One at a time, 16 crystals of four elements are calculated with mBJ in VASP until one shows an effective hole mass of 2.0 mₑ, within 0.1 mₑ. The structures used here had been relaxed beforehand with PBE.

Values of the band gap for all candidates are available from earlier calculations and appear below.

```
candidate	structure	band gap (eV)
Ge2BiSbSe5	Cm	0.51
Mg2SiGeN4	Pc	4.53
ZrTiGe2O6	I4mm	2.64
MgZr2ZnO6	R3	5.24
ZrTiPb2O6	Cm	3.34
Zn2SiGeN4	Pc	3.50
Zr2TiSiO8	Cmm2	3.10
Ga4SbAs2P	Pm	0.55
ZrSi2GeO8	Pm	2.73
VInSi2O8	I-4m2	1.75
Cd4TeSe2S	Amm2	1.41
HfCd2PbO6	I4/m	2.23
LuAl2BiO6	R3	3.99
Al2Ga3Sb2As3	Imm2	1.10
AlGa6Sb2As5	Cm	0.76
Al2Ga2SnO8	C2/m	4.46
```

The choice is guided by earlier results for crystals of four elements: in these, a larger band gap mostly comes with a larger effective hole mass. The search starts with Zn2SiGeN4, which gives 0.9 mₑ. The value falls short, so the choice falls on a larger band gap: MgZr2ZnO6 (5.24 eV) yields 2.3 mₑ. By a linear estimate from the last two results, the target corresponds to a band gap of about 4.87 eV. The closest remaining candidate, Mg2SiGeN4 at 4.53 eV, gives 2.1 mₑ. Since this is within the tolerance of the target value, this crystal is the one that was looked for, found after three runs.